Which biaxial strain in the (110) plane gives SiGeO4 (I-4) a density of 2.806 g/cm³, to within 0.006 g/cm³? Calculations with PBE in GPAW are used to find out. Consider only -1.5, -0.75, 0, +0.75 and +1.5 %, since runs at any other setting are not possible here.

The first run, at 0 %, gives 2.868 g/cm³.
With the value too high, the next setting is chosen on the side indicated by the fact that stretching a crystal usually lowers its density. This is +1.5 %, and the result is 2.809 g/cm³.
Since this agrees with the target 2.806 g/cm³ within the tolerance, the search stops here.